Which biaxial strain in the (0001) plane gives NbCrW2N4 (P3m1) a density of 12.211 g/cm³? The tolerance is 0.040 g/cm³. Runs with r2SCAN in the unnamed code settle this. Each run must use one of the settings -2, -1, 0, +1 and +2 %.

A first calculation at 0 % yields 12.037 g/cm³.

It is known that stretching a crystal usually lowers its density. The value reached so far is too low. The next run therefore uses -1 %. Its result is 12.219 g/cm³.

The result matches the target of 12.211 g/cm³ within the tolerance. The search stops after two runs.